**Finding the biaxial strain in the (001) plane that gives Ta2AsP (Imm2) a chosen mean nearest-neighbour distance**

Calculations with PBE in GPAW seek the biaxial strain in the (001) plane at which the mean nearest-neighbour distance of Ta2AsP (Imm2) equals 2.543 Å, within 0.001 Å. The possible settings are -3, -2, -1 and 0 %. Values between them were not calculated.

The search starts at 0 %. This gives 2.562 Å. The last result was too high. In general, stretching a crystal usually moves its atoms apart. This led to -1 % as the next setting, with a result of 2.552 Å. The last two runs define a straight line. It meets the target at about -1.9 %. The next run is at -2 %, the nearest setting. The result is 2.543 Å. The value is within the tolerance of the target, so the search stopped.